Calculations with PBEsol in VASP are used to determine the biaxial strain in the (001) plane at which the mean nearest-neighbour distance of InBN2 (P-4m2) comes to 1.768 Å, within a tolerance of 0.001 Å. In answering it, we can draw only on calculations at -3, -2, -1 and 0 %, the settings at which runs are possible.

Starting at 0 %, we obtain 1.776 Å. The result up to this point is too high. It is known that stretching a crystal usually moves its atoms apart, so the setting has to be shifted accordingly, and with -2 % the calculation gives 1.760 Å. If the last two results are joined by a straight line, the target falls at about -1.0 %. The closest setting on offer is -1 %, which gives 1.768 Å. That is within the tolerance around the target of 1.768 Å, which brings the search to an end.

For reference, every run discussed so far is collected in the following table, in the order in which it was carried out.

| strain (%) | mean nearest-neighbour distance (Å) |
|---|---|
| 0 | 1.776 |
| -2 | 1.760 |
| -1 | 1.768 |